This search uses PBE in VASP to find out at which pressure the change in volume per atom of TaVO5 (Pm) comes to -14.00 %, within 0.50 %. For this, the options are 5, 10, 15 and 20 GPa, with nothing outside that list.

Run one is at 5 GPa and comes out at -6.06 %.

Run one used an extreme setting, and its value was too high. That leaves settings on one side only, and 15 GPa comes next, giving -14.05 %.

That is within tolerance of the target, so the search stops here after two runs.

For exactly -14.00 %, interpolating between the runs gives a setting of about 14.94 GPa.